Target: a band gap of 2.41 eV, within 0.10 eV. Candidates: 13 crystals that contain hafnium. Method: PBE in GPAW 26.7.0, one candidate per run. All calculations used geometries relaxed beforehand with LDA. The mean atomic mass of each candidate is already known and is listed below.

| candidate | structure | mean atomic mass (u) |
|---|---|---|
| Zr2HfWCl12 | R-3m | 60.6 |
| Hf3TiO8 | Pmm2 | 59.3 |
| ZrHf2Pb3O9 | P4/mmm | 80.9 |
| HfSiGe2O8 | C2/m | 40.0 |
| ZrHf2TiSe8 | P-42m | 94.0 |
| Hf3Nb2Ga3 | P6_3/mcm | 116.3 |
| CaHfPt2 | Amm2 | 152.2 |
| LaHfPt2 | Amm2 | 176.9 |
| HfSiO4 | Cmmm | 45.1 |
| HfV2WS8 | P2/m | 60.1 |
| HfSnN2 | Ima2 | 81.3 |
| HfO2 | Pca2_1 | 70.2 |
| HfGeO4 | I-4m2 | 52.5 |

Earlier results for crystals that contain hafnium show that those with a higher mean atomic mass mostly have a smaller band gap. This guides the choice of candidates.

For Hf3Nb2Ga3, the first candidate, the calculated band gap is 0.00 eV. Since the value is below the target, HfGeO4 is chosen next for its lower mean atomic mass of 52.5 u. It yields 3.29 eV. Fitting a straight line to the last two points, the target corresponds to a mean atomic mass near 69.6 u. HfO2, at 70.2 u, is the nearest candidate left and yields 4.50 eV. With HfO2 the deviation increased, against the expected trend. The mean atomic mass alone does not account for the result, so further runs follow. Since the value is above the target, ZrHf2TiSe8 is chosen next for its higher mean atomic mass of 94.0 u. It yields 0.26 eV. The linear estimate is a mean atomic mass of about 81.9 u. Among the candidates not yet calculated, HfSnN2 is closest with 81.3 u. It gives 1.47 eV. From a straight line through the two most recent results, the target lies at a mean atomic mass of about 71.4 u. The next run is therefore ZrHf2Pb3O9 (mean atomic mass 80.9 u), giving 2.44 eV. The result matches the target, which identifies this crystal as the one sought and ends the search.